**Search over pressure for a set band gap of Zn3GaInO6 (R3m)**

Aim: find the pressure at which Zn3GaInO6 (R3m) has a band gap of 1.35 eV (tolerance 0.01 eV). Method: PBE, run in SIESTA 5.4.2. Calculations are limited to the settings 0, 5, 10 and 15 GPa.

First run at 5 GPa: 1.19 eV.

That is below the target. With only one point the direction is unclear, so a second run at 15 GPa, giving 1.35 eV. This is close enough to 1.35 eV, so the search ends here, after two runs.